The pressure at which the effective hole mass of LaSc2AlO6 (R3) equals 2.152 mₑ within 0.020 mₑ is sought. Calculations are carried out with PBE in VASP 6.6.1. Runs are possible at the following settings only: 0, 3, 6, 9 and 12 GPa.

The initial setting is 0 GPa, for which the calculation gives 2.250 mₑ.

The first run was made at the extreme setting of the range, and the value obtained there was too high. Only settings on one side remain, so 3 GPa is run next. It gives 2.165 mₑ.

The search therefore ends, the target of 2.152 mₑ having been reached within the tolerance after two runs.